Which of 10 point defects in crystals that contain sulfur has a change in volume per atom of -2.77 %, within 0.10 %? The change in volume per atom is calculated with PET-OMat-S+D3(BJ) in UPET, one candidate at a time.

From earlier calculations, the candidates have the following values of distance to the site's neighbours.

\begin{tabular}{lrrr}
\hline
candidate & crystal structure & defect & mean distance to neighbours (Å) \\
\hline
Ga3InSe3S & P3m1 & Al-doped, cell of 32 atoms & 2.38 \\
ZrSn3Se4S4 & P3m1 & Cl-doped, cell of 36 atoms & 2.78 \\
Zn4CdS5 & R3m & 6.67\% N & 1.97 \\
TaCu3S4 & P-43m & Br-doped, cell of 32 atoms & 2.62 \\
ZrHf2Se4S2 & P3m1 & As-doped, cell of 36 atoms & 2.65 \\
ZrSeS & C2/m & 25\% N & 2.07 \\
Mo4TeSe3S4 & P3m1 & Ta-doped, cell of 36 atoms & 2.59 \\
GeSnSe3S & P3m1 & P-doped, cell of 24 atoms & 2.46 \\
Sn4SeS7 & Pm & Bi-doped, cell of 24 atoms & 2.74 \\
W2SeS3 & P-3m1 & 8.33\% Nb & 2.50 \\
\hline
\end{tabular}

Previous calculations on point defects in crystals that contain sulfur show a tendency for the change in volume per atom to be larger when the distance to the site's neighbours is larger, and this informs the selection.

1. The search begins with Cl-doped ZrSn3Se4S4. Its change in volume per atom is calculated as 0.39 %.
2. The value lies above the target. The next candidate has a smaller distance to the site's neighbours: ZrSeS with 25% N, at 2.07 Å, which gives -2.70 %.

With the target at -2.77 %, this result is close enough, and the search concludes with this crystal.